For VC (rock salt), the pressure is sought at which the lattice parameter a equals 4.0940 Å to within 0.0040 Å. Each run uses PBEsol in Quantum ESPRESSO 7.5. Calculations are available only at 0, 5, 10, 15 and 20 GPa.

A first calculation at 0 GPa gives 4.1159 Å. The value so far is too high. Since pressure usually shortens the lattice parameters, the next setting is 10 GPa, which gives 4.0763 Å. A straight line through the two latest runs meets the target at roughly 5.5 GPa. The next run is therefore at 5 GPa, the nearest available setting, giving 4.0957 Å. This run is within the tolerance, and the search concludes after three runs.

All runs from this section are summarized below in chronological order.

| pressure (GPa) | a (Å) |
|---|---|
| 0 | 4.1159 |
| 10 | 4.0763 |
| 5 | 4.0957 |